## Reaching a set volume per atom in VO2 (Pnma) by varying the biaxial strain in the (010) plane

I looked for the biaxial strain in the (010) plane at which the volume per atom of VO2 (Pnma) hits 10.26 Å³ (tolerance 0.02 Å³), using PBEsol in the unnamed code. Runs are only available at -2.4, -1.6, -0.8 and 0 %.

I started at 0 % and got 10.42 Å³. The value is too high, and since stretching a crystal usually gives it more volume, the next run uses -0.8 %. It gives 10.27 Å³. That is within the tolerance, so the search stops here.